## Screening films with (10-10) faces by surface energy

There are 10 films with (10-10) faces to choose from. We want one with a surface energy of 2.90 J/m², give or take 0.10 J/m². We calculate one candidate at a time with PET-OMat-S in UPET. We already have the mean nearest-neighbour distance for each candidate from earlier calculations. Here they are.

```
candidate,crystal structure,film,mean nearest-neighbour distance (Å)
TaNb2C3(10-10),P-3m1,8.2 Å,2.1077
BaZnO2(10-10),P3_121,17.0 Å,2.1098
Ni2RuSi6(10-10),P-3m1,10.0 Å,2.3336
Be2Fe(10-10),P6_3/mmc,7.2 Å,2.1559
AlAs(10-10),wurtzite,3.5 Å,2.4188
Pt2Si(10-10),P-62m,11.2 Å,2.4245
Al2InN3(10-10),P-3m1,7.9 Å,1.9394
GaSb(10-10),wurtzite,3.7 Å,2.6536
PtTe2(10-10),CdI2 type,10.5 Å,2.6775
SrCu4As2(10-10),R-3m,6.1 Å,2.4882
```

Earlier results for films with (10-10) faces show a trend. Those with a larger mean nearest-neighbour distance mostly have a lower surface energy. I used this to choose the next candidate.

1. The first candidate is Pt2Si(10-10). Its surface energy comes out as 1.37 J/m².
2. This is too low. So we pick a crystal with a smaller mean nearest-neighbour distance: TaNb2C3(10-10), with 2.1077 Å. It gives 2.89 J/m².

This is within the tolerance of the target. So this is the crystal we were looking for.